**Among crystals that contain silicon, one with the right band gap**

Which of 13 crystals that contain silicon has a band gap of 5.1 eV, within 0.1 eV? To find out, the band gap is calculated with r2SCAN in GPAW 26.7.0, one candidate at a time.

The mean atomic masses of all candidates are known from the start:

\begin{tabular}{lr}
\hline
candidate & mean atomic mass (u) \\
\hline
Ta2SiC (R-3m) & 100 \\
TiNbW2Si4 (Pmm2) & 78 \\
SiGe2Pb (I-42d) & 95 \\
Hf3Si5C8 (P-4) & 48 \\
HfSi3O8 (P3m1) & 33 \\
Ag4SiGeS6 (P1) & 60 \\
Si5Ge6Pb (Cm) & 65 \\
HfTi2SiO8 (Pm) & 36 \\
Cd4Si3GeN8 (P1) & 45 \\
ZrNbV2Si4 (Pmm2) & 50 \\
PdPt2IrSi4 (Pm) & 100 \\
Si2GeSn3O12 (P2) & 38 \\
SrAlSi (P-6m2) & 48 \\
\hline
\end{tabular}

The search is guided by earlier results for crystals that contain silicon, in which a higher mean atomic mass usually came with a smaller band gap.

First up is Si2GeSn3O12, which gives 3.2 eV. That is too low, so the next candidate should have a lower mean atomic mass: HfSi3O8, at 33 u. It gives 5.1 eV. That is close enough to the target to end the search, after two runs, with this crystal.